**A search for ionisation energy among films with (11-20) faces**

Here we search 11 films with (11-20) faces for an ionisation energy of 4.464 eV, to within 0.060 eV. Each candidate is calculated in turn with PBEsol+D3(BJ), using GPAW. The structures used here had been relaxed beforehand with a different method, r2SCAN.

For every candidate, earlier calculations provide the band gap, listed below.

```json
[
  {"candidate": "MgHg2Te2S(11-20)", "crystal structure": "P3m1", "film": "4.5 Å", "band gap (eV)": 1.824},
  {"candidate": "Zn3SeS2(11-20)", "crystal structure": "P3m1", "film": "7.7 Å", "band gap (eV)": 2.218},
  {"candidate": "Ga2AsP(11-20)", "crystal structure": "R3m", "film": "5.9 Å", "band gap (eV)": 0.343},
  {"candidate": "CdSe(11-20)", "crystal structure": "wurtzite", "film": "8.6 Å", "band gap (eV)": 1.570},
  {"candidate": "Cs2O(11-20)", "crystal structure": "R-3m", "film": "18.6 Å", "band gap (eV)": 0.847},
  {"candidate": "ZnHgTeSe(11-20)", "crystal structure": "P3m1", "film": "10.8 Å", "band gap (eV)": 0.840},
  {"candidate": "GePb2C(11-20)", "crystal structure": "R3m", "film": "4.0 Å", "band gap (eV)": 0.496},
  {"candidate": "CdHgSeS(11-20)", "crystal structure": "P3m1", "film": "8.5 Å", "band gap (eV)": 1.232},
  {"candidate": "Ge3Sn(11-20)", "crystal structure": "P3m1", "film": "8.3 Å, H-capped", "band gap (eV)": 1.099},
  {"candidate": "Al2SbAs(11-20)", "crystal structure": "R3m", "film": "10.5 Å", "band gap (eV)": 0.533},
  {"candidate": "Cs3BrCl2(11-20)", "crystal structure": "P-3m1", "film": "9.9 Å", "band gap (eV)": 3.924}
]
```

For films with (11-20) faces, earlier data suggest the band gap and the ionisation energy mostly rise together: a larger band gap usually means a higher ionisation energy. This steers the search.

The search opens with Zn3SeS2(11-20), and the result is 5.936 eV.

Above target. Next is ZnHgTeSe(11-20), chosen for its smaller band gap (0.840 eV), and it gives 5.347 eV.

That is too high, so a crystal with a smaller band gap is next: GePb2C(11-20), whose band gap is 0.496 eV. It gives 4.483 eV.

This crystal meets the target, so the search is done.